**Search among crystals that contain gallium for a specified mean nearest-neighbour distance**

For 11 crystals that contain gallium, the task is to find one whose mean nearest-neighbour distance equals 2.534 Å within 0.030 Å, by calculating the mean nearest-neighbour distance of single candidates in the unnamed code with r2SCAN+D4. For guidance, the mean atomic mass of every candidate, known in advance, is tabulated below.

| candidate | mean atomic mass (u) |
|---|---|
| GaIn2As3 (P3m1) | 87.35 |
| AgGaS2 (I-42d) | 60.43 |
| Ga2Se2S (Imm2) | 65.89 |
| GaAlN2 (P3m1) | 31.18 |
| Al5Ga3As4N4 (Cm) | 43.74 |
| GaAuS2 (I-42d) | 82.70 |
| Ga5InSb6 (P3m1) | 99.50 |
| GaIn2Sb3 (P3m1) | 110.77 |
| GaN (P6_3/mmc) | 41.87 |
| GaAlAs2 (R3m) | 61.64 |
| GaCuSiO4 (Cc) | 32.19 |

The choice of candidates is guided by earlier results for crystals that contain gallium, in which a higher mean atomic mass mostly goes with a larger mean nearest-neighbour distance. GaAuS2 was calculated first and yielded 2.339 Å. To bring the value up, the next pick had a higher mean atomic mass. It was Ga5InSb6, whose mean atomic mass was 99.50 u, and the result was 2.662 Å. A straight line through the last two results put the target at a mean atomic mass of about 92.84 u. Of the remaining candidates, GaIn2As3 came nearest (87.35 u) and gave 2.538 Å. The target of 2.534 Å is thereby met within the tolerance, and this crystal is identified as the one sought.